There are 16 crystals of space group I4_1md to choose from. We want one whose formation energy is −0.597 eV/atom, to within 0.100 eV/atom. The formation energy is calculated for each candidate in turn, with VASP at the LDA level.

Known values of mean atomic mass for the candidates:

\begin{tabular}{lr}
\hline
candidate & mean atomic mass (u) \\
\hline
MnCr2O4 & 31.85 \\
TiMoSi & 57.30 \\
TiMoN & 52.61 \\
LaAlPb & 124.36 \\
HfTiO4 & 48.39 \\
W2Si3Ge & 87.43 \\
ZrSiO4 & 30.55 \\
SiGeO4 & 27.45 \\
NbAs & 83.91 \\
PrAlGe & 80.17 \\
TiSnO4 & 38.43 \\
IrRuO4 & 59.55 \\
MoAs & 85.44 \\
WAs & 129.38 \\
SmAlGe & 83.32 \\
ZrNbCN & 52.54 \\
\hline
\end{tabular}

We pick candidates using earlier results for crystals of space group I4_1md. In that group, mean atomic masses and formation energies mostly rise together.

1. First up is IrRuO4, with a formation energy of −1.336 eV/atom.
2. The result is below the target. The next candidate should have a higher mean atomic mass. We take SmAlGe, whose mean atomic mass is 83.32 u, and get −0.646 eV/atom.

This crystal matches the target within the tolerance. The search is done.